Finding a crystal with a given longitudinal speed of sound among crystals with the rock-salt structure

The task was to identify, among 10 crystals with the rock-salt structure, a crystal with a longitudinal speed of sound of 3.84 km/s ± 0.30 km/s. I calculated candidates one by one using SevenNet-l3i5 in SevenNet 0.13.0.

I list the candidates with their mean atomic mass, which was available before the search.

```
candidate,mean atomic mass (u)
InN,64.41
SiC,20.05
PbTe,167.40
LaS,85.48
InS,73.44
CdSe,95.69
GaN,41.87
ZrN,52.62
AlN,20.49
TiN,30.94
```

I guide the choice by a trend seen in earlier results for crystals with the rock-salt structure: those with a higher mean atomic mass mostly have a lower longitudinal speed of sound.

I started with InN and obtained 5.72 km/s. To bring the value down, I picked CdSe, with a higher mean atomic mass (95.69 u), and got 3.88 km/s. That matches the target of 3.84 km/s within the tolerance, so this is the crystal I was after.